We seek the pressure at which NbWO5 (I4mm) has a mean nearest-neighbour distance of 1.8624 Å, to within 0.0010 Å. The mean nearest-neighbour distance is calculated with PBE using CP2K. Consider only 0, 1.5, 3, 4.5 and 6 GPa, since runs at any other setting are not possible here.

A first calculation at 1.5 GPa gives 1.8676 Å.

The current result is too high. It is known that pressure usually brings the atoms closer together. The search therefore moves to 3 GPa, which gives 1.8619 Å.

This meets the target of 1.8624 Å within the tolerance. The search ends after two runs.

An interpolation between the calculated points places an exact 1.8624 Å at roughly 2.87 GPa.